Search over pressure for the Fermi velocity of Lu (hcp)

Calculations with PBEsol in VASP 6.6.1 determine the pressure at which the Fermi velocity of Lu (hcp) comes to 3.461 ×10⁵ m/s, within 0.007 ×10⁵ m/s. Runs are available only at 0, 0.5, 1 and 1.5 GPa.

At 0 GPa, the first result is 3.330 ×10⁵ m/s. Run one, at the end of the available range, fell short of the target. This left settings on a single side only. The next choice was 0.5 GPa, with a result of 3.376 ×10⁵ m/s. By a straight line through the two latest values, the target lies at about 1.42 GPa. At 1.5 GPa, the nearest setting, the result is 3.463 ×10⁵ m/s. This meets the target of 3.461 ×10⁵ m/s within the tolerance, and the search stops after three runs.